The task here is to find the biaxial strain in the (010) plane at which the strain normal to the plane of KLaPdO3 (C2/m) comes to 0.615 %, within 0.080 %. We answer it by calculation with SevenNet-l3i5 in SevenNet. Only a discrete set of settings can be examined here, namely -1.6, -0.8, +0.8 and +1.6 %.

At -0.8 %, the starting point, the result is 0.370 %.

It helps here to recall that a crystal that is stretched in a plane usually gets thinner across it. The value obtained so far is too low, so the next run uses -1.6 %, on the side this indicates, and yields 0.751 %.

Here the search finds no suitable setting. The target of 0.615 % falls between the results for -1.6 % and -0.8 %, yet both miss it by more than the tolerance. The best available choice is -1.6 %, with 0.751 %. Linear interpolation between the two results suggests the target would be met at about -1.31 %.